Using PBE in GPAW, we search for the biaxial strain in the (001) plane at which the density of MgInNi2 (Heusler) equals 7.164 g/cm³ to within 0.004 g/cm³. The only settings at which we can run the calculation are -1.5, -0.75, 0, +0.75 and +1.5 %.

Our first run is made at 0 % and returns 7.212 g/cm³. So far the result is too high. Physics tells us that stretching a crystal usually lowers its density, and following that hint we move to +0.75 %, where the value comes out at 7.190 g/cm³.

By a linear estimate from the last two runs, the target should lie at about +1.64 %. The run at +1.5 %, the nearest setting available, gives 7.164 g/cm³. The result therefore lies close enough to the target of 7.164 g/cm³, and we stop after three runs.